The task is to find, among 9 crystals of space group C222, one with a bulk modulus of 164.51 GPa, give or take 3.00 GPa. Each candidate is calculated in turn with PBEsol in GPAW 26.7.0. Earlier calculations already give the formation energy of each candidate. The table below lists them.

```
candidate    formation energy (eV/atom)
Al4GaInAs6                       −0.367
ZrGe2SnO8                        −2.078
Ti2WGe6                          −0.377
Ta3Si2Ge4                        −0.399
W2MoSi6                          −0.442
HfTa2Si4Ge2                      −0.523
Cr2WSi6                          −0.412
Ta2NbGe6                         −0.376
WMo2Si6                          −0.507
```

Earlier results for crystals of space group C222 show a pattern. Those with a higher formation energy mostly have a lower bulk modulus. That helps steer the search.

The first calculation is for WMo2Si6. It yields 227.46 GPa. This is above the target. A candidate with a higher formation energy should help, and Ta2NbGe6 has one, at −0.376 eV/atom. Its result is 166.17 GPa. It lies within the tolerance, so this is the crystal that was sought. The search took two runs.